The question here is at which strain along [0001] under uniaxial stress the maximum zone-centre phonon frequency without LO shift of ScInN2 (R-3m) reaches 566.31 cm⁻¹, within 0.50 cm⁻¹. I answer it with calculations using PBE in VASP 6.6.1. Runs are possible only at the following settings: -0.75, 0, +0.75 and +1.5 %.

The first run, at +1.5 %, gives 556.90 cm⁻¹. The starting point was the extreme setting, and the value it produced was too low. Because no setting lies further out, the remaining candidates are all on one side. Running +0.75 % gives 560.27 cm⁻¹. Linearly, the last two runs point to about −0.59 %. The run at −0.75 %, as close as the settings allow, gives 566.40 cm⁻¹. This meets the target of 566.31 cm⁻¹ within the tolerance, which ends the search.